# Finding a crystal with a chosen transverse speed of sound among crystals of four elements

Search over 11 crystals of four elements for a transverse speed of sound of 1.62 km/s, within 0.09 km/s. One PET-MAD-S 1.6 calculation per candidate, run in UPET. Candidates with their known mean atomic mass:

```json
[
  {"candidate": "Pb8Te4Se3S", "structure": "I4/mmm", "mean atomic mass (u)": 152.3},
  {"candidate": "Ca12AsP3N4", "structure": "Pm", "mean atomic mass (u)": 35.2},
  {"candidate": "Ga2InBi2P", "structure": "P3m1", "mean atomic mass (u)": 117.2},
  {"candidate": "AlGa4As3N2", "structure": "R3m", "mean atomic mass (u)": 55.9},
  {"candidate": "NbMoCN", "structure": "R3m", "mean atomic mass (u)": 53.7},
  {"candidate": "WMoSi2Ge2", "structure": "P4mm", "mean atomic mass (u)": 80.2},
  {"candidate": "GaIn3Cd2S8", "structure": "C2", "mean atomic mass (u)": 64.0},
  {"candidate": "CdMoSiO6", "structure": "P312", "mean atomic mass (u)": 36.9},
  {"candidate": "VCdAsO6", "structure": "P-1", "mean atomic mass (u)": 37.1},
  {"candidate": "MgCdHg2S4", "structure": "Pmm2", "mean atomic mass (u)": 83.3},
  {"candidate": "Ba2HI2F", "structure": "P-4m2", "mean atomic mass (u)": 91.4}
]
```

Among crystals of four elements, a higher mean atomic mass has mostly gone with a lower transverse speed of sound in earlier results. The search uses this to pick candidates. GaIn3Cd2S8 is calculated first and gives 1.96 km/s. Too high. WMoSi2Ge2, whose mean atomic mass is 80.2 u, is higher in mean atomic mass and gives 4.07 km/s. The result for WMoSi2Ge2 moved away from the target, against the rule of thumb. Mean atomic mass is not all that counts. The search continues. To bring the value down, Pb8Te4Se3S is chosen for its higher mean atomic mass (152.3 u). Result: 1.56 km/s. The result is close enough to 1.62 km/s, and the search ends with this crystal.